Which share of Te replaced by Se gives BaTe (rock salt) the desired mean nearest-neighbour distance

We seek the share of Te replaced by Se that brings the mean nearest-neighbour distance of BaTe (rock salt) to 3.454 Å. The tolerance is 0.008 Å. Calculations use PBEsol in SIESTA. Calculations are available only at 0, 25, 50, 75 and 100 %.

The first run, at 100 %, gives 3.282 Å. The search began at an end of the available settings. That result falls short of the target. The next candidate is 50 %, on the only side left. It yields 3.384 Å.

A straight line through the last two points meets the target near 16 %. We take 25 %, the nearest setting, which gives 3.429 Å. A linear estimate from the last two runs gives about 11 %. We run at 0 %, the closest setting, and obtain 3.471 Å. Between the neighbouring settings 0 % and 25 %, the result passes through the target of 3.454 Å. Neither setting is within the tolerance. The nearest result is 3.471 Å at 0 %. By linear interpolation, the target would be reached at about 10 %.